Using GPAW at the PBE0@PBE level, I search 12 crystals that contain sodium for a minimum direct gap of 5.28 eV, with a tolerance of 0.20 eV, calculating one candidate at a time. For the crystal structures, I relied on a prior relaxation performed with PBEsol.

I use the known mean atomic mass of the candidates, given below, to guide the search.

| candidate | mean atomic mass (u) |
|---|---|
| NaClF2 (R-3m) | 24 |
| Na4SeS (P4/mmm) | 34 |
| NaNF6 (Fm-3m) | 19 |
| NaCNO (R3m) | 16 |
| Na2MoSnO6 (R-3) | 36 |
| NaLaZr2O6 (Fm-3m) | 44 |
| Na5InS4 (P2_1/m) | 36 |
| NaLiS (P4/nmm) | 21 |
| RbNaMg2F6 (P4/mmm) | 27 |
| NaBiSe2 (R-3m) | 97 |
| NaSrAs (P-62m) | 62 |
| Ba2NaIO6 (Fm-3m) | 52 |

For crystals that contain sodium, earlier results indicate that the minimum direct gap is mostly smaller where the mean atomic mass is higher. This guides my choice. For the first candidate, Ba2NaIO6, the calculation gives 4.98 eV. The result falls short of the target. I therefore choose NaLaZr2O6, whose mean atomic mass is lower at 44 u, and obtain 5.37 eV. The value agrees with 5.28 eV within the tolerance, so this crystal is the answer to the search.